A search among crystals of the Cu3Au type for a chosen maximum zone-centre phonon frequency without LO shift

Among 12 crystals of the Cu3Au type, I wanted to find one with a maximum zone-centre phonon frequency without LO shift of 128.4 cm⁻¹, allowing 7.0 cm⁻¹. Rather than calculating all of them, I computed the maximum zone-centre phonon frequency without LO shift with r2SCAN in VASP for one candidate after another.

From earlier calculations, the volume per atom of each candidate is already known. I list these values in the following table.

| candidate | volume per atom (Å³) |
|---|---|
| Cu3Ag | 13.0 |
| ScGa3 | 17.0 |
| LaHg3 | 26.8 |
| AuRh3 | 14.7 |
| ThRh3 | 17.3 |
| Ir3Pb | 16.3 |
| CuAu3 | 16.1 |
| PaIr3 | 16.8 |
| GaFe3 | 12.1 |
| Al3Pt | 14.8 |
| InAu3 | 18.4 |
| FeNi3 | 10.8 |

Among crystals of the Cu3Au type, a larger volume per atom has mostly gone together with a lower maximum zone-centre phonon frequency without LO shift in earlier results, and I let this guide my choice. The search starts with LaHg3. Its maximum zone-centre phonon frequency without LO shift is 93.8 cm⁻¹. Too low. The next choice is therefore InAu3, with a smaller volume per atom of 18.4 Å³. Its result is 130.8 cm⁻¹. That matches the target of 128.4 cm⁻¹, and the search among the crystals is complete.